The task: find the biaxial strain in the (0001) plane at which ScGaIn2O6 (R3) has a volume per atom of 11.82 Å³, to within 0.03 Å³. Each run is a MACE-MPA-0 calculation in MACE. The choice is limited to -2, -1, 0, +1 and +2 %, the only settings at which runs can be made.

A first run at 0 % gives 12.08 Å³. The current value is too high. Since stretching a crystal usually gives it more volume, we choose −1 %, and the result is 11.95 Å³. A straight line through the last two runs reaches the target at about −2.0 %. The nearest available setting is −2 %, which gives 11.82 Å³. The result is within the tolerance, so no more runs are needed. The search took three runs.